Which of these 8 films that contain aluminium reaches a minimum direct gap of 0.5 eV within 0.1 eV? Running them in turn with PBEsol in VASP.

Mean nearest-neighbour distance of the candidates, from earlier calculations:

| candidate | crystal structure | film | mean nearest-neighbour distance (Å) |
|---|---|---|---|
| GaAlSb2(100) | P-4m2 | 19.6 Å | 2.65 |
| AlAs(110) | zinc blende | 16.1 Å | 2.45 |
| Al3GaSb4(11-20) | R3m | 4.4 Å | 2.62 |
| AlGa2N3(010) | Immm | 8.3 Å | 2.05 |
| InAlSb2(11-20) | P3m1 | 6.7 Å | 2.70 |
| Al3Ga2SbAs4(11-20) | R3m | 8.2 Å | 2.46 |
| LaAlTe3(100) | I-4m2 | 4.4 Å | 2.78 |
| InAlN2(11-20) | P3m1 | 8.3 Å | 1.92 |

Among films that contain aluminium, earlier results link a larger mean nearest-neighbour distance to a smaller minimum direct gap in most cases. The choice follows this.

1. First calculation, InAlSb2(11-20): 0.9 eV.
2. Too high. Next comes LaAlTe3(100), whose mean nearest-neighbour distance is larger at 2.78 Å. Its result is 0.5 eV.

This is the crystal we were looking for. The search ends.